Finding the thickness of a film with (110) faces at which AlSb (zinc blende) reaches a target ionisation energy

Target: an ionisation energy of 4.901 eV for AlSb (zinc blende), within 0.010 eV. Setting to vary: thickness of a film with (110) faces. Each value is calculated with PBEsol in GPAW 26.7.0. The setting is limited to a fixed set. It can take 4.4, 8.7, 13.1 and 17.4 Å, and nothing in between.

The first run is at 4.4 Å. It gives 5.173 eV. The first run used the setting at one end of the range, and its value came out too high. Only settings on one side remain, so 13.1 Å is next. It gives 4.872 eV. The results at 4.4 Å and 13.1 Å bracket the target. We try 8.7 Å, which lies between them. The value is 4.906 eV. This is within the tolerance. The search ends after three runs.